**Finding the strain along [010] under uniaxial stress that brings Co3NiCu2 (Cm) to a chosen transverse strain**

At which strain along [010] under uniaxial stress does the transverse strain of Co3NiCu2 (Cm) reach 0.4 %, within 0.1 %? Calculations with PBE in VASP 6.6.1 answer this. We can compute the crystal only at -2, -1, +1 and +2 %.

At +2 %, the calculation returns -0.6 %.

So far the result is too low, and physics points the way: a crystal that is stretched in one direction usually shrinks across it. The search therefore tries +1 % and obtains -0.3 %.

A linear estimate from the last two results points to about -1.3 %. We run the closest setting, -1 %, and get 0.3 %.

That meets the target of 0.4 % within the tolerance, so no further runs are needed.

The following table collects each calculation from the text, in the sequence in which it ran.

\begin{tabular}{lr}
\hline
strain (\%) & transverse strain (\%) \\
\hline
2 & -0.6 \\
1 & -0.3 \\
-1 & 0.3 \\
\hline
\end{tabular}